At which strain along [100] under uniaxial stress does the minimum direct gap of KMoS2 (P-1) reach 0.888 eV, within 0.005 eV? This is answered here by calculations with PBEsol in VASP. For reference, the available settings are -2, -1, 0, +1 and +2 %, and no others.

A first run is made at +2 %. The result is 0.811 eV. Since the first run already used the outermost setting and fell short, only one side of the range is left to try. With +1 %, the value comes out at 0.841 eV.

A linear estimate based on the two most recent runs points to about -0.6 %. Running at the nearest setting, -1 %, gives 0.899 eV. With the target bracketed by -1 % and +1 %, the next setting is 0 %. It yields 0.874 eV. No setting meets the target of 0.888 eV. The neighbouring settings -1 % and 0 % give results on either side of it, and both fall outside the tolerance. Of these, -1 % comes closest at 0.899 eV. Interpolating linearly, the target would be reached at about -0.6 %.